# Setting the biaxial strain in the (001) plane to reach a chosen volume per atom in CuBr2 (C2/m)

At which biaxial strain in the (001) plane does the volume per atom of CuBr2 (C2/m) come to 25.041 Å³? We accept results within 0.050 Å³. The calculations use r2SCAN+D3(BJ) in VASP 6.6.1. The runs are limited to -1.6, -0.8, 0, +0.8 and +1.6 %.

The first result, at 0 %, is 24.596 Å³.
It is known that stretching a crystal usually gives it more volume. The current value is too low, so the next setting was +0.8 %. This run gave 24.846 Å³.
Fitting a straight line to the last two runs, we expect the target at about +1.42 %. We run at +1.6 %, as close as we can get. The result is 25.074 Å³.
That is close enough to the target of 25.041 Å³. The search stops here.